**On the share of O replaced by S required for a given lattice parameter b of NbO2 (Cm)**

The aim was a lattice parameter b of 3.044 Å for NbO2 (Cm), to within 0.020 Å, by adjusting the share of O replaced by S. The calculations used r2SCAN+D3(BJ) in the unnamed code. Calculations can only be run at the following settings: 0, 25, 50, 75 and 100 %.

At 50 %, the calculation gives 3.178 Å. That is too high, and a single run does not show which way to go, so the next run was at 0 %. It gave 2.931 Å. A straight line through the last two runs reaches the target at about 23 %. The nearest available setting is 25 %, which gave 3.050 Å. This meets the target within the tolerance. The search is complete after three runs.